## Screening crystals of four elements for a target volume per atom

Using the unnamed code with PBEsol, I went through 12 crystals of four elements one at a time to find one with a volume per atom of 11.091 Å³, within 0.300 Å³. The mean atomic mass is already known for each candidate:

\begin{tabular}{lr}
\hline
candidate & mean atomic mass (u) \\
\hline
Co8CuAg2Ir (Pm) & 78.58 \\
MnCoIrGe (F-43m) & 94.68 \\
Co4Ni4Si5Ge3 (Pm) & 51.80 \\
ZrTiNb2N4 (I-4m2) & 47.62 \\
TiCrSiC3 (P3m1) & 27.33 \\
Co3Ni4Pd8Pt (R3m) & 91.13 \\
Sc3GaIn2N6 (C2/m) & 43.19 \\
TiNb2AlC2 (P6\_3/mmc) & 47.45 \\
LaYAl2O6 (I-42m) & 37.78 \\
Al3GaIn2As6 (P3m1) & 69.15 \\
ScZrAg5Hg (Amm2) & 109.52 \\
Ti2NbAl5Co4 (Pm) & 46.61 \\
\hline
\end{tabular}

The choice leans on earlier results for crystals of four elements, where a higher mean atomic mass has mostly meant a larger volume per atom. First candidate: Co3Ni4Pd8Pt. Its volume per atom comes out at 13.003 Å³. Too high. Going to a lower mean atomic mass, I picked Co8CuAg2Ir (78.58 u), which gives 11.932 Å³. A straight line through the last two results puts the target at a mean atomic mass of about 68.73 u. Among the remaining candidates, Al3GaIn2As6 comes nearest, at 69.15 u. It gives 24.505 Å³. With Al3GaIn2As6, the result moved off target despite its mean atomic mass. The search goes on. Since the value is too high, the search moves to TiCrSiC3, whose mean atomic mass is lower at 27.33 u. Its result is 11.264 Å³. That is the one. Finished after four runs.